The uniaxial stress of La2Ga4NiPd (Amm2) as a function of strain along [010] under uniaxial stress: locating the target

The question for La2Ga4NiPd (Amm2) is at which strain along [010] under uniaxial stress its uniaxial stress reaches 1.0 GPa, within 0.1 GPa. We are answering it with PET-OMat-S calculations in UPET. Runs are only possible at -1, -0.5, +0.5 and +1 %.

Starting from +0.5 %, we get 0.5 GPa. Our current value is too low, and more stretching needs more tensile stress. That tells us which side to search, so the next setting was +1 %, giving 1.0 GPa. This meets the target of 1.0 GPa within the tolerance, and the search is finished.